Calculations with PW91 in GPAW determine at which biaxial strain in the (001) plane the mean nearest-neighbour distance of AlInP2 (P-4m2) comes to 2.437 Å within 0.001 Å. The available settings are limited to -1, -0.5, 0, +0.5 and +1 %.

Our starting point is 0 %, with a result of 2.441 Å.

So far the result is too high. From physics, stretching a crystal usually moves its atoms apart. This points to -1 %, and the run gives 2.432 Å.

From a straight line through the two most recent runs, the target lies at roughly -0.44 %. At -0.5 %, the closest available setting, we find 2.437 Å.

This value is within the tolerance, which ends the search.

We summarize all of these runs in the table below, listed in the order in which they ran.

```
strain (%),mean nearest-neighbour distance (Å)
0,2.441
-1,2.432
-0.5,2.437
```